The task is to pick from 14 crystals that contain strontium the one whose minimum direct gap comes within 0.1 eV of 6.6 eV. Calculations with optB88-vdW in SIESTA 5.4.2 are run for one candidate at a time.

From earlier calculations we have the formation energy for each candidate. These values are shown below.

| candidate | structure | formation energy (eV/atom) |
|---|---|---|
| Sr2ZrSnO6 | I4/m | -3.13 |
| KSrZrNbO6 | F-43m | -3.33 |
| Sr2HfSnO6 | I4/m | -3.16 |
| SrC2 | I4/mmm | -0.20 |
| Sr3As2 | Fdd2 | -1.25 |
| SrO | P6_3/mmc | -3.13 |
| BaSrF4 | R-3m | -4.40 |
| Sr2ScNbO6 | Fm-3m | -3.54 |
| NaSrP | half-Heusler | -0.96 |
| BaSrHf2O6 | Fm-3m | -3.79 |
| Sr2TiSnO6 | I4/m | -3.05 |
| Sr3As2 | R-3c | -1.31 |
| NaSrAs | half-Heusler | -1.01 |
| SrO | rock salt | -3.25 |

For crystals that contain strontium, earlier results indicate that formation energy and minimum direct gap mostly run against each other. A higher formation energy tends to mean a smaller value of minimum direct gap, and we let this steer the search. First we calculate KSrZrNbO6 and obtain a minimum direct gap of 2.2 eV. This is too low, so we turn to a crystal with a lower formation energy: BaSrHf2O6, whose formation energy is -3.79 eV/atom. It gives 3.6 eV. Since the result is too low, we choose BaSrF4, whose formation energy of -4.40 eV/atom is lower. The calculation gives 6.6 eV. We have therefore found the crystal we were looking for, after three runs in total.